At which biaxial strain in the (100) plane does K3TaNb2O9 (Cm) have a density of 5.08 g/cm³? A deviation of up to 0.01 g/cm³ is accepted. The search uses MACE-MPA-0 calculations run in MACE 0.3.16. The set of accessible settings is limited to -2, -1, 0, +1 and +2 %.

A first run at 0 % gives 5.15 g/cm³. Status: the value is too high. Known relation: stretching a crystal usually lowers its density. Next setting: +2 %. Result: 5.01 g/cm³. A straight line through the last two runs reaches the target at about +1.0 %. The nearest available setting is +1 %. It gives 5.08 g/cm³. The condition is fulfilled. No further runs are needed.